## Which biaxial strain in the (001) plane gives Si4GeC5 (I-4m2) the density we want

Take Si4GeC5 (I-4m2). Which biaxial strain in the (001) plane gives it a density of 3.69 g/cm³, to within 0.01 g/cm³? We'll find out by running PBE in Quantum ESPRESSO 7.5. Runs are possible at 0, +0.8, +1.6 and +2.4 %. That's the full list.

Let's begin at 0 %. We get 3.76 g/cm³. So far the value is too high. We know that stretching a crystal usually lowers its density. So the next setting is +0.8 %. It gives 3.72 g/cm³.

Draw a straight line through the last two runs. It hits the target at about +1.40 %. The nearest setting we can use is +1.6 %. There we get 3.69 g/cm³. This one is within the tolerance. So we are finished. It took three runs.